A search was made for the pressure that brought the volume per atom of Ca2N (R-3m) to 22.2 Å³, within 0.1 Å³, using calculations with PBEsol in the unnamed plane-wave code. No settings other than 0, 1, 2 and 3 GPa could be used for the runs.

A first calculation was carried out at 0 GPa and gave 23.2 Å³. The current value was too high, and because pressure lowers the volume per atom, the search turned to the side this implied. At 1 GPa the result was 22.5 Å³. Since the last step had not gone far enough, the next run was made beyond it, at 3 GPa, yielding 21.5 Å³. A linear estimate from the last two runs placed the target near 1.6 GPa. The run was made at the closest available setting, 2 GPa, and gave 22.0 Å³. The search ended without a setting inside the tolerance. Results at the adjacent settings 1 GPa and 2 GPa bracketed the target of 22.2 Å³, with 2 GPa the closer at 22.0 Å³. Interpolating linearly, the target would have been reached at roughly 1.6 GPa.